For Fe (I4/mmm), a mean nearest-neighbour distance of 2.44 Å is wanted, with a tolerance of 0.01 Å. The biaxial strain in the (001) plane is changed from run to run, and the mean nearest-neighbour distance is calculated each time with PBE in the unnamed code. The choice of settings is limited, since a run can be set up only at 0, +0.8, +1.6 and +2.4 %.

First, the calculation is run at 0 %, giving 2.42 Å. The result obtained so far is too low. This can be corrected by using the fact that stretching a crystal usually moves its atoms apart. On that basis +1.6 % is chosen, giving 2.46 Å. A linear estimate from the last two runs puts the target at about +0.80 %. Since the nearest setting that can be used is +0.8 %, the next run is made there. It gives 2.44 Å. This is within the tolerance, so the search is complete.